At which biaxial strain in the (100) plane does GeSn3O8 (Immm) have a band gap of 2.686 eV, to within 0.007 eV? Calculations with HSE06@PBE in GPAW 26.7.0 are used to answer this. Relaxation of the structures had been done with r2SCAN before this step. We can run the calculations at 0, +0.5, +1 and +1.5 %, and at no other settings.

The first run, at 0 %, gives 2.783 eV. Starting from an end setting gave a result that is too high. The search therefore proceeds in the one direction left open, to +0.5 %, where the result is 2.732 eV.

Using a straight line through the two latest results gives about +0.95 %, and the run at +1 %, the nearest setting, gives 2.687 eV. The search is complete after three runs, since the value meets the tolerance.

All of the runs mentioned above appear in the following table, in the order they were carried out.

| strain (%) | band gap (eV) |
|---|---|
| 0 | 2.783 |
| 0.5 | 2.732 |
| 1 | 2.687 |